Among 15 films with (010) faces, a crystal with a net spin moment per atom of 1.60 μB, within 0.09 μB, was sought by calculating the net spin moment per atom of one candidate after another with PBE in Quantum ESPRESSO 7.5.

The density of states near the Fermi level of each candidate is known from earlier calculations and is listed in the following table.

| candidate | crystal structure | film | DOS within 0.2 eV of the Fermi level (states/eV per atom) |
|---|---|---|---|
| Fe3Se4(010) | C2/m | 6.8 Å | 0.7 |
| CoNiPt(010) | Imm2 | 9.1 Å | 1.3 |
| ZrHfTi2Si4(010) | – | 10 Å, Zr at the surface | 0.6 |
| FeCo(010) | Cmmm | 16.2 Å | 0.9 |
| MnNiP(010) | Pnma | 3.4 Å | 0.7 |
| Al3CoCuRu(010) | Amm2 | 4.1 Å | 0.8 |
| HfTi2TaSi4(010) | – | 10 Å, Ta at the surface | 0.7 |
| Co4Pd(010) | Immm | 7.1 Å | 1.2 |
| CrFeTe2(010) | Imm2 | 17.1 Å | 0.8 |
| VBiN2F2(010) | Cmmm | 11.3 Å | 0.5 |
| Fe4Ni(010) | Fmmm | 4.0 Å | 1.2 |
| Fe5Ni(010) | Cmmm | 6.0 Å | 1.1 |
| MnIrSi(010) | Pnma | 3.9 Å | 0.8 |
| Zr2Ti2VN5(010) | Immm | 8.8 Å | 0.5 |
| Ti4GaSi2Ge(010) | – | 10 Å, Ge at the surface | 0.8 |

The choice was guided by earlier results for films with (010) faces, in which a higher density of states near the Fermi level usually accompanied a larger net spin moment per atom. A calculation for Ti4GaSi2Ge(010), the first candidate, yields 0.19 μB. As the value is below the target, Co4Pd(010) is chosen next for its higher density of states near the Fermi level of 1.2 states/eV per atom, and it gives 1.51 μB. This crystal is therefore the one that was sought, and the search ended there.